Adjustment of biaxial strain in the (0001) plane to reach the required density of VMoS4 (P-6m2)

The task is to determine the biaxial strain in the (0001) plane that brings the density of VMoS4 (P-6m2) to 4.515 g/cm³ within 0.010 g/cm³. All runs use PBE+D3(BJ) in VASP 6.6.1. The accessible settings are limited to 0, +1, +2 and +3 %.

Run 1 at +1 %: 4.445 g/cm³.

Status: too low. Because stretching a crystal usually lowers its density, the search moves to 0 %, which yields 4.518 g/cm³. This satisfies the tolerance, so no further runs are needed. Total: two runs.